We ask at which strain along [010] under uniaxial stress the uniaxial stress of ZnCdSeS (Pm) reaches -1.250 GPa, within 0.100 GPa, and answer this with PBE calculations in VASP. It should be kept in mind that the calculations were restricted to -2, -1, +1 and +2 %.

We begin at +2 %, where the calculation yields 1.161 GPa. The current value is too high, and the physics offers a clear guide here: more stretching needs more tensile stress. Following this, the search turns to +1 %, where the value is 0.595 GPa. A linear estimate from the last two results places the target near -2.3 %. We therefore run at -2 %, the closest available setting, and obtain -1.251 GPa. The run at -2 % gives -1.251 GPa, which meets the target of -1.250 GPa. In total, three runs were needed.